Which of 11 crystals that contain oxygen has a longitudinal speed of sound of 5.028 km/s, within 0.200 km/s? The longitudinal speed of sound is calculated with r2SCAN in VASP, one candidate at a time.

For each candidate, the volume per atom is known from earlier calculations:

```
candidate  structure  volume per atom (Å³)
Nb2GaInO8         P2                11.389
BeSO4            I-4                11.549
SiGeO4          Cmmm                 8.546
Mg4HfSiO8      F-43m                10.414
TiSiO4         F-43m                20.520
Ba2TiPbO6       P4mm                14.634
ScGaO3           R3c                10.685
SrAuO2        P4/mmm                15.170
HfGeO4       P-42_1m                10.878
SnSiO4          Pmmm                10.080
TaPbNO2       P4/mmm                13.368
```

Among crystals that contain oxygen, a larger volume per atom has mostly gone with a lower longitudinal speed of sound in earlier results. The search uses this to pick the next candidate.

1. A first calculation for TaPbNO2 yields 5.904 km/s.
2. Too high, so the search moves to a larger volume per atom. SrAuO2, with 15.170 Å³, gives 4.520 km/s.
3. A straight line through the last two points suggests a volume per atom of about 14.509 Å³, so Ba2TiPbO6, with 14.634 Å³, is next. It gives 5.662 km/s.

The results so far and the rule guiding the search place the wanted crystal at a volume per atom between 14.634 Å³ and 15.170 Å³. No untried candidate falls in this range. The closest result was that of SrAuO2, at 4.520 km/s.